# Matching a wanted Debye temperature among crystals of space group R-3m

Which of 15 crystals of space group R-3m has a Debye temperature of 977 K, within 30 K? We calculate the Debye temperature for one candidate at a time, with PBEsol in the unnamed code. The volume per atom of every candidate is already known from earlier calculations. Here they are.

| candidate | volume per atom (Å³) |
|---|---|
| Zr3Ge3N8 | 11.800 |
| Ta2Al3Pt | 15.302 |
| AuPt | 15.941 |
| Pb8Te4SeS3 | 29.671 |
| Ti3AlN4 | 9.081 |
| KInSe2 | 26.802 |
| BaSrMn2F12 | 12.955 |
| VAlC2 | 9.051 |
| Nb2W3 | 16.327 |
| TiTaAl2Ru4 | 14.027 |
| Li5Zr2 | 19.187 |
| Ca3La3Pb2 | 31.353 |
| SiGe | 21.278 |
| SnPb6S7 | 25.407 |
| Ga3AlN4 | 9.117 |

Earlier results give a useful hint, at least for crystals of space group R-3m. The volumes per atom and Debye temperatures mostly move in opposite directions. So a candidate with a larger volume per atom likely has a lower Debye temperature.

The search begins with BaSrMn2F12. The calculation gives 328 K.

That is too low. So the next crystal should have a smaller volume per atom. We pick Ti3AlN4, with 9.081 Å³. It gives 974 K.

So the search has found its crystal. It took two runs.